The question considered here is which of 8 films with (110) faces reaches an ionisation energy of 5.2 eV to within 0.1 eV. Calculations in SIESTA with revPBE address it, candidate by candidate.

The band gap of each candidate is known from earlier calculations and is listed in the following table.

```
candidate      crystal structure                    film  band gap (eV)
Ga2AsP(110)                    –   8 Å, P at the surface          1.112
Ga2SbAs(110)                   –  8 Å, Sb at the surface          0.538
BeTe(110)            zinc blende                  17.8 Å          1.681
CuInS2(110)                I-42d                   5.9 Å          1.091
TiO2(110)                   C2/m                  10.7 Å          2.725
CdBiS2Br(110)               C2/m                   7.8 Å          2.019
BP(110)              zinc blende                   6.4 Å          0.766
GaAs(110)                      –  8 Å, As at the surface          1.061
```

Earlier results for films with (110) faces show that those with a larger band gap mostly also have a higher ionisation energy. This tendency guides the choice of candidates here. The calculation for Ga2AsP(110), taken first, gives 4.9 eV. Since the result falls short of the target, the next candidate is chosen with a larger band gap. This is CdBiS2Br(110), with a band gap of 2.019 eV, and its calculation yields 6.1 eV. This value is too high, so a crystal with a smaller band gap is considered next: BeTe(110), whose band gap is 1.681 eV. It gives 5.2 eV. With this result, the crystal sought has been found, the target of 5.2 eV having been met after three runs.